At which biaxial strain in the (001) plane does the minimum direct gap of Ge2CSO (Cc) come to 3.226 eV, within 0.010 eV? Runs with PBE0@PBE in GPAW 26.7.0 were made to find out. The structures used here came from an earlier relaxation with PBE. No runs were possible between or beyond the listed settings, which were -1.5, -0.75, 0, +0.75 and +1.5 %.

The run at −0.75 % came first and gave 3.345 eV.
The result exceeded the target, but a single run gave no direction. A second run at −1.5 % gave 3.385 eV.
From the last two runs, a linear estimate pointed to about +1.48 %. At +1.5 %, the nearest setting available, the result was 3.158 eV.
A straight line through the last two runs reached the target at about +0.60 %. The nearest setting available, +0.75 %, gave 3.232 eV.
The result fell within the tolerance, and no further runs were needed.